For Bi (fcc), the pressure is to be brought to 4.5 GPa within 0.6 GPa by choosing the volume per atom. Runs use revPBE in the unnamed code. Calculations are limited to 28.61, 29.91, 32.511, 33.812 and 35.112 Å³.

The search begins at 28.61 Å³, which gives 8.0 GPa. The value so far is too high. Since a smaller volume means a higher pressure, the next setting is 29.91 Å³, on the side this points to. It gives 4.6 GPa. This is close enough, and the search ends.